For AuBr (I4_1/amd), the biaxial strain in the (001) plane that brings the density to 7.867 g/cm³ within 0.020 g/cm³ was sought through calculations with MACE-MPA-0+D3(BJ) in MACE 0.3.16. Results can be obtained at -1.5, 0, +1.5 and +3 %, and at no other settings.

The calculation at +3 %, the first of the series, gave 7.735 g/cm³. Because stretching a crystal usually lowers its density, a value that is too low indicates on which side the next setting should lie. Accordingly, +1.5 % was tried, with a result of 7.880 g/cm³. This result is within the tolerance, so the search was concluded. Interpolation between the runs places exactly 7.867 g/cm³ at about +1.63 %.